How I picked one of the crystals of space group P-3m1 for its density

I wanted to find, among 11 crystals of space group P-3m1, one with a density of 7.52 g/cm³ give or take 0.20 g/cm³. Each candidate was calculated in turn with PBE in VASP. The mean atomic mass is already known for every candidate, as listed below.

| candidate | mean atomic mass (u) |
|---|---|
| NbMoN2 | 54.2 |
| Ni3CuAu2Sn6 | 112.2 |
| Fe5CoTe6 | 92.0 |
| Rb3Ta2NbO9 | 57.0 |
| ScAlCu2O4 | 32.9 |
| CrW2 | 139.9 |
| Lu2ScAl9 | 53.1 |
| Ag3Bi2AsSe6 | 107.5 |
| Sc3C2I | 47.6 |
| Ag3Bi2SbO6 | 79.9 |
| Gd8Se3SO8 | 82.7 |

Among crystals of space group P-3m1, a higher mean atomic mass has mostly gone with a higher density in earlier results. I relied on that when picking candidates. I began with Ni3CuAu2Sn6. Its density comes out at 9.51 g/cm³. With the value too high, the next candidate is Gd8Se3SO8, with a lower mean atomic mass (82.7 u). It yields 7.61 g/cm³. So this crystal is the answer, after two runs.